### Finding the biaxial strain in the (001) plane that gives NiPtSi2 (Pmn2_1) a target mean nearest-neighbour distance

We look for the biaxial strain in the (001) plane at which NiPtSi2 (Pmn2_1) has a mean nearest-neighbour distance of 2.362 Å, within 0.001 Å, using PBE calculations in VASP 6.6.1. Calculations are available only at the following settings: -3, -2, -1 and 0 %.

The first run, at 0 %, gives 2.367 Å. So far the result is too high. It is known that stretching a crystal usually moves its atoms apart. The search therefore continues with -1 % and obtains 2.362 Å. That falls within the tolerance, which ends the search. It took two runs in total.